A crystal with a band gap on the k-point mesh of 2.59 eV, to within 0.10 eV, is to be found among 14 crystals of four elements. Each candidate is calculated in turn with PBE+U in VASP. Gaps under 0.1 eV are given as zero.

Listed below, for each candidate, is the formation energy as obtained in earlier calculations.

| candidate | formation energy (eV/atom) |
|---|---|
| CaV2Al2O7 (C2/c) | -3.038 |
| CsRb2Co2F7 (Fmmm) | -2.682 |
| Rb2Nb4Ni2O13 (C2/m) | -2.615 |
| VBiO2F2 (C2/c) | -2.536 |
| EuYMg2Ni8 (R3m) | -0.264 |
| Cr2Fe2Sb2O9 (P2_1/c) | -1.946 |
| Sr4VMoO8 (Cmmm) | -2.886 |
| V2InSbO6 (P1) | -2.032 |
| Ca2LaMn4O8 (Amm2) | -2.458 |
| VAl3Ag4O8 (R-3m) | -2.041 |
| Na2InCoF7 (Ima2) | -2.794 |
| Na4LiCoO4 (Pmn2_1) | -1.604 |
| Ca2FeB2O6 (P2_1/c) | -2.920 |
| MnSnPbO5 (C2/m) | -1.604 |

For crystals of four elements, earlier results indicate that the band gap on the k-point mesh mostly falls as the formation energy rises. Candidates were therefore chosen on this basis.

1. The first candidate is VAl3Ag4O8, and its band gap on the k-point mesh comes out as 0.13 eV.
2. With the result too low, CaV2Al2O7 is taken next, as its formation energy of -3.038 eV/atom is lower. It gives 2.53 eV.

The target of 2.59 eV is matched within the tolerance by this crystal, and the search was closed after two runs.